MgZn7O8 (Cm): adjusting biaxial strain in the (100) plane to reach a target density

The aim is to find the biaxial strain in the (100) plane at which MgZn7O8 (Cm) has a density of 5.52 g/cm³, to within 0.01 g/cm³. The runs use PET-OMAD-S+D3(BJ) in UPET 0.3.1. We can only run the calculations at -1.6, -0.8, 0, +0.8 and +1.6 %.

The first run, at 0 %, gives 5.45 g/cm³.

Because stretching a crystal usually lowers its density and the current value is too low, the next setting to try is -1.6 %. This yields 5.52 g/cm³.

The value lies within the tolerance of the target, so no further runs are needed.